Calculations with PET-OMat-S+D3(BJ) in UPET were made one candidate at a time to find which of 9 crystals that contain indium had a formation energy of -0.742 eV/atom, with a tolerance of 0.020 eV/atom.

Already known for all candidates was the mean atomic mass, as shown in the following table.

| candidate | structure | mean atomic mass (u) |
|---|---|---|
| GaIn3N4 | P-43m | 58.78 |
| In4AsP3 | R3m | 78.39 |
| In5CuTe8 | C2 | 118.46 |
| AlInSbAs | Pm | 84.62 |
| AlGa4In3Se8 | P3m1 | 80.13 |
| AlGaIn4Se3S3 | Cm | 74.09 |
| GaInTeSe | Cm | 97.78 |
| InB5N6 | P-62m | 21.08 |
| Sc2Ga3InN6 | P3m1 | 41.50 |

Earlier results for crystals that contain indium had shown that those with a higher mean atomic mass mostly had a higher formation energy, and this guided the choice.

A first calculation, for GaIn3N4, gave a formation energy of -0.160 eV/atom. The value lay above the target. The next candidate therefore had a lower mean atomic mass: InB5N6, with 21.08 u, which gave -0.773 eV/atom. This was too low, so a crystal with a higher mean atomic mass was taken next: Sc2Ga3InN6, whose mean atomic mass was 41.50 u. It gave -0.743 eV/atom. With this, the crystal in question had been found, and the search concluded.